To find the share of Cs replaced by K at which Cs6InAs3 (P2_1/m) has a lattice parameter b of 6.454 Å within 0.030 Å, runs at several settings are calculated with PBE in the unnamed code. Calculations are available only at 0, 25, 75 and 100 %.

The search begins at 75 %, which gives 5.992 Å. That is too low. To find out which way the value moves, a second run is made at 100 %, and it gives 5.883 Å.

The last step went the wrong way, so the next run is at 0 %, on the other side. It gives 6.462 Å. This meets the target: at 0 % the value is 6.462 Å, close enough to 6.454 Å. The search took three runs. Between the runs, a value of exactly 6.454 Å would lie at roughly 1.3 %.

For reference, the runs are summarized below in the order in which they were performed.

| share replaced (%) | b (Å) |
|---|---|
| 75 | 5.992 |
| 100 | 5.883 |
| 0 | 6.462 |